Which of 12 crystals of space group Imm2 has a Debye temperature of 131 K, within 10 K? The candidates are calculated one by one with MACE-MPA-0+D3(BJ) in MACE 0.3.16. The following table lists the mean nearest-neighbour distance of the candidates, taken from earlier calculations.

```
candidate,mean nearest-neighbour distance (Å)
GaIn4SbAs4,2.5961
TaNbN2,2.2104
Zn3Be2O5,1.7666
Mg2ZnBe2O5,1.7642
Zn4CdTeSe4,2.5015
CdHg4Te5,2.8363
Al3SbAs2,2.4777
Ge3Sn3N8,1.9970
Al3As2P,2.3893
SrSc2TiO6,1.9807
Mg2Zn3O5,1.9792
Ga2BP3,2.1114
```

Among crystals of space group Imm2, a larger mean nearest-neighbour distance has mostly gone with a lower Debye temperature in earlier results, and the search makes use of this.

The first crystal calculated is Al3SbAs2, with the result 322 K. With the value too high, CdHg4Te5 is chosen next for its larger mean nearest-neighbour distance of 2.8363 Å. Its result is 133 K. This crystal is the one looked for, and no further candidates need to be examined.